Calculations with PBEsol in VASP 6.6.1, carried out for one candidate at a time, are used to find which of 15 crystals that contain lithium has a formation energy of -0.5094 eV/atom within 0.1000 eV/atom.

Values of mean nearest-neighbour distance for the candidates, obtained in earlier calculations, are collected in the table below.

| candidate | structure | mean nearest-neighbour distance (Å) |
|---|---|---|
| LiSc4Pb | P-6m2 | 2.958 |
| LiZnGe | P6_3mc | 2.577 |
| SrLi2 | cubic Laves | 3.398 |
| SrLiAl2InP4 | P-42m | 2.458 |
| LiGa2Sn | Heusler | 2.962 |
| Li4BrCl3 | C2/m | 2.527 |
| KLiTa2O6 | R32 | 2.074 |
| CsLiSe | P4/nmm | 2.955 |
| LiMnPO4 | P-42_1m | 1.686 |
| LiVO2 | P4/mmm | 1.928 |
| LiCu4Bi2P | P4/mmm | 2.465 |
| LiScS2 | P-6m2 | 2.498 |
| NaLiSc2Hf4O12 | Pm | 2.039 |
| Li4Al4Si3Ge | P-43m | 2.555 |
| LiGa2AgTe4 | I-4 | 2.653 |

Earlier results for crystals that contain lithium show that those with a larger mean nearest-neighbour distance mostly have a higher formation energy. This trend guides the choice of candidates.

The first candidate is LiGa2AgTe4, with a formation energy of -0.4031 eV/atom. As the result exceeds the target, the next candidate has a smaller mean nearest-neighbour distance. This is Li4Al4Si3Ge, at 2.555 Å, which gives -0.2359 eV/atom. For Li4Al4Si3Ge, the value departs from the target rather than approaching it. The mean nearest-neighbour distance thus accounts for only part of the variation, and further candidates are needed. A result above the target calls for a crystal with a smaller mean nearest-neighbour distance. The next candidate, SrLiAl2InP4 (2.458 Å), gives -0.4985 eV/atom. This crystal thus meets the target of -0.5094 eV/atom within the tolerance and ends the search after three runs.